### Screening films with (11-20) faces that contain sulfur for a given electron affinity

Using VASP with PBE, the electron affinity is calculated for candidates from 14 films with (11-20) faces that contain sulfur, one at a time, until one reaches 3.764 eV within 0.050 eV.

The band gap of each candidate is known from earlier calculations and is listed below.

```
candidate,crystal structure,film,band gap (eV)
ScCuS2(11-20),P3m1,5.6 Å,0.964
In4CdAs4S(11-20),R3m,6.5 Å,0.741
Cd2TeS(11-20),R3m,8.9 Å,1.387
Al2CS(11-20),R-3m,6.4 Å,0.460
MgZn3Se2S2(11-20),P3m1,4.0 Å,2.861
Zn3Cd2TeS4(11-20),R3m,4.1 Å,2.502
Zn4CdSeS4(11-20),R3m,7.9 Å,2.023
CdPb3S4(11-20),R-3m,6.2 Å,0.496
Sn2Pb3Se3S2(11-20),R-3m,4.3 Å,1.433
CdHgS2(11-20),R3m,8.4 Å,1.148
Cd3SeS2(11-20),P3m1,8.5 Å,1.549
Cd2SeS(11-20),R-3m,4.0 Å,1.067
CaBe2CS(11-20),P3m1,6.9 Å,1.952
SnPb4Se3S2(11-20),R-3m,4.3 Å,1.429
```

Among films with (11-20) faces that contain sulfur, a larger band gap has mostly gone with a smaller electron affinity in earlier results. This trend is used to choose which candidate to try.

A first calculation, for Cd3SeS2(11-20), returns 4.361 eV.

With the value above the target, a candidate with a larger band gap is needed, and Zn4CdSeS4(11-20) (2.023 eV) gives 3.903 eV.

Since the result is above the target, Zn3Cd2TeS4(11-20) is chosen next for its larger band gap of 2.502 eV. Its result is 3.461 eV.

The search ends without a match. Judging by the results so far and the rule used to guide the search, the sought crystal should have a band gap between 2.023 eV and 2.502 eV, yet none of the untried candidates falls within that range. The closest result was that of Zn4CdSeS4(11-20), at 3.903 eV.